At which biaxial strain in the (001) plane does the in-plane stress of CsO2 (I4/mmm) reach -1.092 GPa, within 0.090 GPa? We answer this with AM05 calculations in VASP. The calculations can be run at -2, -1, +1 and +2 % and at no other settings.

The first run, at +2 %, gives 0.761 GPa. More stretching needs more tensile stress. With the value so far too high, the search continues at +1 %, which yields 0.411 GPa.

The change was in the right direction but too small. A run at -2 % yields -1.031 GPa. This is within the tolerance, so the search ends.

All runs from this page are collected below in the order they were carried out.

```
strain (%),in-plane stress (GPa)
2,0.761
1,0.411
-2,-1.031
```